**The biaxial strain in the (0001) plane that gives PtBiSb (R3) a chosen density**

For PtBiSb (R3), the aim is to locate the biaxial strain in the (0001) plane at which the density equals 11.989 g/cm³ within 0.010 g/cm³. The runs below were done with PET-MAD-S 1.6 in UPET 0.3.1. For this question the available runs cover -1.5, -1, -0.5 and 0 % only.

The search begins at -1.5 %, where the result is 12.121 g/cm³. Given that stretching a crystal usually lowers its density, a result that is too high calls for a move toward -0.5 %. The run there gives 11.986 g/cm³. With this the result falls inside the tolerance, so no further runs are needed.